# Searching films with (100) faces for a target ionisation energy

Which of 11 films with (100) faces reaches an ionisation energy of 8.861 eV, to within 0.100 eV? Candidates are calculated in turn with HSE06@PBE in GPAW 26.7.0. All structures were first relaxed with PBEsol and then used for these calculations.

The table below lists the band gap of every candidate, taken from earlier calculations.

| candidate | crystal structure | film | band gap (eV) |
|---|---|---|---|
| SnSiO4(100) | P-42_1m | 6.7 Å | 3.653 |
| TeSe5(100) | C2 | 21.1 Å | 0.897 |
| Al5As2P3(100) | Imm2 | 7.9 Å | 2.013 |
| MgTa2O6(100) | P4_2/mnm | 4.7 Å | 5.334 |
| Al2BSbAs2(100) | Imm2 | 7.8 Å | 1.379 |
| Cd3Te2Se(100) | I-4m2 | 4.5 Å | 2.506 |
| BaCa2As2(100) | Cmc2_1 | 6.9 Å | 0.922 |
| LiGaS2(100) | Pmn2_1 | 9.5 Å | 3.509 |
| In2SeS(100) | Pmn2_1 | 6.0 Å | 1.283 |
| Al2InAs2P(100) | I-4m2 | 10.1 Å | 1.273 |
| HfGeO4(100) | I-4m2 | 7.7 Å | 4.462 |

The choice is guided by earlier results for films with (100) faces: in these, a larger band gap mostly comes with a higher ionisation energy.

For In2SeS(100), the first candidate, the result is 5.915 eV.

With the result below the target, the search moves to a larger band gap and takes SnSiO4(100) (3.653 eV), which gives 9.048 eV.

From a linear estimate, the target should correspond to a band gap of about 3.512 eV. Next is LiGaS2(100), whose band gap of 3.509 eV is nearest to that, giving 6.848 eV.

At this point the search is closed without a result. Its guiding rule and the values obtained so far require band gap between 3.509 eV and 3.653 eV. The untried candidates all lie outside this window. The nearest computed value was SnSiO4(100)'s, at 9.048 eV.